To find the biaxial strain in the (100) plane that gives B3As2P (Imm2) a volume per atom of 13.517 Å³ (within 0.030 Å³), I ran a series of PET-MAD-S 1.6 calculations in UPET 0.3.1. Only the following settings can be run: 0, +0.8, +1.6 and +2.4 %.

I started at 0 %, which gives 12.964 Å³. The value so far is too low. Since stretching a crystal usually gives it more volume, the next setting to try is +0.8 %, which gives 13.144 Å³. The linear estimate from the last two runs is about +2.46 %. The nearest setting I can use is +2.4 %, and it gives 13.516 Å³. That counts as a match for the target, and the search is finished after three runs.